Target: a volume per atom of 11.318 Å³ for AlMoB (Cmcm), within 0.030 Å³. The pressure is varied. Runs use r2SCAN in VASP. Runs are available only at 0, 5, 10 and 15 GPa.

First run: 0 GPa, giving 11.566 Å³. The value is too high, and pressure lowers the volume per atom. So 5 GPa comes next. It gives 11.322 Å³. 11.322 Å³ at 5 GPa is close enough to 11.318 Å³. The search ends after two runs.